The task: find the strain along [111] under uniaxial stress at which Mg2Si (antifluorite) has a minimum direct gap of 2.50 eV, give or take 0.01 eV. Each trial is an HSE06@PBE calculation run in GPAW. Before these calculations, the crystal structures had been relaxed with r2SCAN. Keep in mind that results can be obtained for 0, +0.8, +1.6 and +2.4 % only, so those are the settings we can check.

At 0 %, the first calculation gives 2.56 eV. We began at one end of the range and got a value above the target. The search can only continue in one direction now. Trying +1.6 % gives 2.41 eV. The last two runs define a straight line that meets the target at around +0.64 %. At +0.8 %, the closest setting, we get 2.50 eV. This is within the tolerance, so the search ends here.